The question is which share of Sb replaced by As gives BiSb3Te5Se (Cm) a formation energy of -0.1090 eV/atom, with a tolerance of 0.0050 eV/atom. Runs with PBE+D3(BJ) in GPAW settle it. We can run the calculation only at 0, 33.3, 66.7 and 100 %.

We begin at 100 % and obtain -0.0494 eV/atom.

With the first run at the outermost setting and its value too high, all remaining settings lie on a single side. The calculation therefore continues with 66.7 %, which yields -0.0682 eV/atom.

The last step goes the right way but not far enough, so we move on to 33.3 %. It gives -0.1095 eV/atom.

Here the result reaches the target of -0.1090 eV/atom within the tolerance, and the search ends.

The table below collects the runs just described and keeps the order in which they were carried out.

```json
[
  {"share replaced (%)": 100, "formation energy (eV/atom)": -0.0494},
  {"share replaced (%)": 66.7, "formation energy (eV/atom)": -0.0682},
  {"share replaced (%)": 33.3, "formation energy (eV/atom)": -0.1095}
]
```